**Finding a target strain normal to the plane for WMoSe2S2 (P-6m2) by varying the biaxial strain in the (0001) plane**

Our question is simple to state: what biaxial strain in the (0001) plane brings the strain normal to the plane of WMoSe2S2 (P-6m2) to 1.17 %, to within 0.10 %? Calculations with PBE+D3(BJ) in VASP 6.6.1 will tell us. Runs are available at -3, -1.5, +1.5 and +3 % and at no other settings.

To begin, we try -1.5 %. The result is 0.54 %. Our current value is too low. Because a crystal that is stretched in a plane usually gets thinner across it, the next run uses -3 %, and the result is 1.11 %. That is within the tolerance, and no further runs are needed.